This section searches 9 crystals of space group Immm for one with a density of 6.0 g/cm³. A deviation of 0.5 g/cm³ is allowed. Each candidate is calculated separately with PET-OMat-S in UPET. For all candidates, the mean atomic mass is already available. The following table lists it.

```
candidate	mean atomic mass (u)
Ti3CN2	30.60
AlGa2N3	34.74
Sc3Al2N5	25.89
Hf2InN3	85.64
Co2Ni5	58.76
PdW2B2	99.14
Ni4Pd	68.24
Pt2Ir	194.13
CoIr2	147.79
```

Among crystals of space group Immm, a higher mean atomic mass mostly goes with a higher density. This is known from earlier results. It helps us choose the next candidate.

I started with PdW2B2. The calculation gives 14.3 g/cm³. This is too high. The next choice is Sc3Al2N5, which has a lower mean atomic mass of 25.89 u. Its result is 4.2 g/cm³. The last two results define a straight line. On this line, the target lies at a mean atomic mass of about 38.94 u. The next candidate is AlGa2N3, with 34.74 u. It gives 6.2 g/cm³. This crystal meets the target. No further candidates need to be checked.